**What pressure gives Ag (fcc) the Fermi velocity we want?**

The aim is to find the pressure that gives Ag (fcc) a Fermi velocity of 14.28 ×10⁵ m/s, within 0.01 ×10⁵ m/s. This is worked out with a series of calculations using LDA in Elk. The atomic positions and cell shapes come from an earlier relaxation with PBEsol. Only 0, 1.5, 3, 4.5 and 6 GPa are available as settings for the runs.

A first calculation at 0 GPa yields 14.17 ×10⁵ m/s.

The opening run sat at one end of the range of settings, and its value was too low. With only one direction left to explore, we move to 3 GPa, which produces 14.29 ×10⁵ m/s.

That is within the tolerance, so the search ends here after two runs.

Between the runs, an interpolation puts the exact value of 14.28 ×10⁵ m/s at about 2.75 GPa.